Which of 9 crystals that contain selenium has a band gap of 2.21 eV, within 0.09 eV? The candidates were calculated one at a time with HSE06 in VASP 6.6.1 to answer this. Each structure entered these calculations after a prior relaxation with PBE+D3(BJ).

The following table gives the known mean atomic mass of each candidate.

```
candidate            mean atomic mass (u)
ZrHfSn3Se5S5 (P3m1)                 78.73
BiSe (P-3m1)                       143.98
WSe3 (P-42_1m)                     105.19
W2SeS3 (Pmm2)                       90.47
Pt2TeSe2S (P3m1)                   117.96
ZnSe (P4/nmm)                       72.18
Bi3SbTe3Se3 (Pm)                   136.84
Mo4Te2Se5S (Pm)                     88.83
ZrHf2Se5S (P3m1)                    97.24
```

The choice of candidates was guided by a trend seen earlier for crystals that contain selenium: where the mean atomic mass is higher, the band gap is mostly smaller.

Starting with Bi3SbTe3Se3, the calculation yields 0.37 eV. Being too low, the result leads to ZrHfSn3Se5S5, a candidate with a lower mean atomic mass of 78.73 u. Its calculation gives 1.11 eV. To raise the value, the search moves to a lower mean atomic mass and takes ZnSe (72.18 u), which gives 2.64 eV. After three runs, the search closes without finding the crystal. The rule that guided it, applied to the values obtained, calls for a mean atomic mass from 72.18 u to 78.73 u, but no remaining candidate has a mean atomic mass in that range. The closest value came from ZnSe, which gave 2.64 eV.